# Tuning the volume per atom of Ti (P6/mmm) through the pressure

The aim here is to find the pressure at which Ti (P6/mmm) has a volume per atom of 15.92 Å³, to within 0.05 Å³, using PET-OMAD-S in UPET. The calculations are limited to a fixed set of settings, namely 0, 2, 4 and 8 GPa.

The first run, at 8 GPa, gives 15.42 Å³.
So far the value is too low. Since pressure lowers the volume per atom, the next run moves to the side that this points to, with 2 GPa, and gives 16.16 Å³.
A straight line through the last two runs reaches the target at about 3.9 GPa. The nearest available setting is 4 GPa, which gives 15.90 Å³.
With the result inside the tolerance around the target of 15.92 Å³, the search is complete.